**Control of the net spin moment per atom of Co (fcc) by share of Co replaced by Pt**

The question was at which share of Co replaced by Pt the net spin moment per atom of Co (fcc) comes to 1.216 μB, within 0.060 μB. We answered it with r2SCAN calculations in GPAW 26.7.0. The accessible settings are restricted to 0, 12.5, 50 and 87.5 %.

We started at 12.5 % and obtained 1.720 μB. Since one run alone gives no direction and the value was too high, a second run followed at 50 %. It yielded 1.213 μB. This lies within the tolerance of the target value. No further runs are needed. An interpolation between the runs places the exact value of 1.216 μB at about 49.8 %.